The aim was to find which of 10 crystals of four elements had a minimum direct gap of 2.27 eV, within 0.10 eV. The minimum direct gap was calculated with r2SCAN in GPAW 26.7.0 for one candidate at a time. The atomic positions and cell shapes were taken from an earlier relaxation with PBEsol. Values of the mean atomic mass, already known for every candidate, are given in the table below.

| candidate | structure | mean atomic mass (u) |
|---|---|---|
| BaCaTi2O6 | P4mm | 36.91 |
| Li2TaNbO6 | R-3 | 38.37 |
| Y3Sc2InN6 | P2/m | 46.29 |
| AlGaSbAs | Pmm2 | 73.35 |
| Y2SiGeO7 | Cm | 35.50 |
| Mg3Zn2CdSe6 | P3m1 | 65.83 |
| BaCuTeF | P4/nmm | 86.87 |
| NaLiHgTe2 | P-4m2 | 97.14 |
| SrMgFeH6 | F-43m | 19.31 |
| AlGaCu2Te4 | I-4 | 91.77 |

For crystals of four elements, previous results indicated that the mean atomic mass and the minimum direct gap mostly moved in opposite directions, those with a higher mean atomic mass having a smaller minimum direct gap. This informed the selection. The search began with Y3Sc2InN6, which gave a minimum direct gap of 0.97 eV. Being too low, the result led to the choice of Y2SiGeO7, a crystal with a lower mean atomic mass of 35.50 u, which yielded 5.20 eV. A straight line through the last two results put the target at a mean atomic mass of about 42.97 u. Of the candidates left, Li2TaNbO6 came nearest, at 38.37 u, and it gave 3.49 eV. The search ended without a match. The results so far, together with the rule that guided the search, placed the mean atomic mass of the wanted crystal between 38.37 u and 46.29 u, but none of the untried candidates had a mean atomic mass in that range. The closest result was that of Li2TaNbO6, at 3.49 eV.